**Tuning the strain normal to the plane of ZnS (P6_3mc) through the biaxial strain in the (10-10) plane**

It is to be determined at which biaxial strain in the (10-10) plane a strain normal to the plane of −2.0 % ± 0.2 % is obtained for ZnS (P6_3mc). PET-OMat-S calculations are run in UPET 0.3.1 for this. Runs can be performed at the following settings only: -3, -1.5, +1.5 and +3 %.

The search is started at +1.5 %, where −1.1 % results.

Because a crystal that is stretched in a plane usually gets thinner across it, a value that is too high indicates on which side the next setting should lie. The setting +3 % was taken and yielded −2.1 %. Since the tolerance is satisfied, the search stops at this point, after two runs.